At which pressure does the lattice parameter a of WS3 (P4/nmm) reach 6.298 Å, within 0.002 Å? Calculations with PBE+D3(BJ) in VASP answer this. Calculations are available only at the following settings: 0, 0.5, 1 and 2 GPa.

At 2 GPa, the result is 6.271 Å. So far the result is too low. It is known that pressure usually shortens the lattice parameters. The search therefore continues with 0.5 GPa and obtains 6.298 Å. This lies within the tolerance of the target, so the search ends after two runs.